Uniaxial strain along z as a handle on the volume per atom of SnS2 (CdI2 type)

So, for SnS2 (CdI2 type), we're looking for the uniaxial strain along z where the volume per atom comes out at 23.3 Å³, within 0.1 Å³. Each run is a PBE+D3(BJ) calculation in the unnamed plane-wave code. Before guessing, remember that the setting can only be -4.68, 0, +1.34 and +3.14 %, because those are the runs we are able to do.

We start at -4.68 % and get 21.5 Å³.

Here is the reasoning. The value is too low, and stretching a crystal usually gives it more volume. Following that, we pick +1.34 % and get 22.9 Å³.

Put a straight line through the last two results and it crosses the target around +3.1 %. The closest setting on offer is +3.14 %, which gives 23.3 Å³.

Close enough to 23.3 Å³, and the search ends after three runs.